Question: at which biaxial strain in the (001) plane does the mean nearest-neighbour distance of Zr3HfO8 (P-4m2) reach 2.076 Å, within 0.002 Å? Calculations with PBE in VASP are used to find out. We can set up runs at -4.5, -3, -1.5 and 0 % and at no other setting.

At −3 % the result is 2.045 Å.

Stretching a crystal usually moves its atoms apart. With the value too low, that points to 0 % as the next setting. Result: 2.076 Å.

Target reached, and the search ends after two runs.